## What biaxial strain in the (100) plane brings GaInAsP (Pmm2) to the wanted strain normal to the plane

Problem: find the biaxial strain in the (100) plane for which the strain normal to the plane of GaInAsP (Pmm2) is -0.52 %, within 0.06 %. Method: calculations with PBE, carried out in VASP 6.6.1. The available settings are -1, -0.5, +0.5 and +1 %, and no other values can be run.

We start at +0.5 %. The result is -0.28 %. The value so far is too high. Since a crystal that is stretched in a plane usually gets thinner across it, the next setting to try is +1 %, which gives -0.55 %. That result is close enough to -0.52 %, and the search stops after two runs. An interpolation between the runs places exactly -0.52 % at about +0.944 %.